# Biaxial strain in the (100) plane and the density of InTe (I4/mcm)

For InTe (I4/mcm), the question is which biaxial strain in the (100) plane gives a density of 6.273 g/cm³ within 0.009 g/cm³. Each run is an HSE06 calculation in the unnamed plane-wave code. The entries for this crystal cover -2.4, -1.6, -0.8 and 0 % and no other settings.

First run: 0 %, giving 6.092 g/cm³. So far the value is too low. It is known that stretching a crystal usually lowers its density. Accordingly -0.8 % is tried next and yields 6.155 g/cm³. A linear estimate through the last two points gives about -2.30 %, so the next run is at -2.4 %. It yields 6.277 g/cm³. This is within the tolerance of the target, and the search ends after three runs.

The table below gives every run in the order it was made.

| strain (%) | density (g/cm³) |
|---|---|
| 0 | 6.092 |
| -0.8 | 6.155 |
| -2.4 | 6.277 |